The task is to find a crystal with a maximum zone-centre phonon frequency without LO shift of 374 cm⁻¹, within 20 cm⁻¹, among 12 crystals that contain silicon. Calculations run one by one with PET-OMat-S in UPET.

Already available for all candidates: the mean atomic mass.

```
candidate    structure  mean atomic mass (u)
TiSiSnC           Pmm2                 51.67
Hf2TaSi2        P4/mbm                118.82
Ir3RuSi8          Cmmm                 75.20
MoSiGe            I4mm                 65.55
SiGe5N8          F-43m                 35.95
SiSn2Pb           Pmm2                118.18
TiSi4C5            R3m                 22.03
NbPt2Si3        Pmc2_1                 94.55
Si5Ge4Sn3C4         Pm                 52.19
Sc6SiSnB           P-6                 47.48
NbSiSnC             Cm                 62.93
Si4GePbN8           Pm                 36.02
```

Guide for this search: among crystals that contain silicon, those with a higher mean atomic mass mostly have a lower maximum zone-centre phonon frequency without LO shift. This comes from earlier results.

1. Candidate 1 is TiSi4C5. The calculated maximum zone-centre phonon frequency without LO shift is 876 cm⁻¹.
2. That is too high. Next comes a crystal with a higher mean atomic mass: NbPt2Si3, at 94.55 u. It gives 391 cm⁻¹.

This is the crystal that was looked for. The search ends here.